Using PET-OMat-S in UPET 0.3.1, we look for the biaxial strain in the (11-20) plane that brings the volume per atom of NbSi2C3 (P3m1) to 11.2 Å³, allowing a tolerance of 0.1 Å³. It should be kept in mind that the calculations were restricted to -3.6, -2.4, -1.2 and 0 %.

A first calculation at -2.4 % gives a value of 11.4 Å³. The current value is too high, and the physics offers a clear guide here: stretching a crystal usually gives it more volume. Following this, the search turns to -3.6 %, where the value is 11.2 Å³. The value falls within the tolerance, and the search stops here, having used two runs.